This section searches 11 crystals that contain germanium for one with a band gap of 4.6 eV to within 0.2 eV, calculating the band gap of each candidate in turn with PBE in Quantum ESPRESSO 7.5. Structures: relaxed with LDA prior to the calculations reported here.

The following table gives the mean atomic mass, known beforehand, for every candidate.

| candidate | mean atomic mass (u) |
|---|---|
| SiGeO4 (C2) | 27.5 |
| Zn4Si3GeSb8 (P-4) | 87.0 |
| Pt4Si3Ge (Pm) | 117.2 |
| TaAlGe2O6 (Fm-3m) | 44.9 |
| Ge5SnN8 (R-3m) | 42.4 |
| Si5GeN8 (Pm) | 23.2 |
| Si3GeO8 (P3m1) | 23.7 |
| In2CdGeO6 (P-6m2) | 51.1 |
| Pd4Si3Ge (Pm) | 72.8 |
| In2CuGeO6 (P-6m2) | 46.2 |
| SiGe9 (R3m) | 68.2 |

Among crystals that contain germanium, a higher mean atomic mass mostly goes with a smaller band gap, according to earlier results. The choice of the next candidate follows this trend.

1. The first candidate is Si3GeO8. Its band gap comes out as 4.9 eV.
2. Above target, so the next choice is SiGeO4, with a higher mean atomic mass of 27.5 u. It yields 4.6 eV.

This is within the tolerance of the target, so this crystal is the one sought.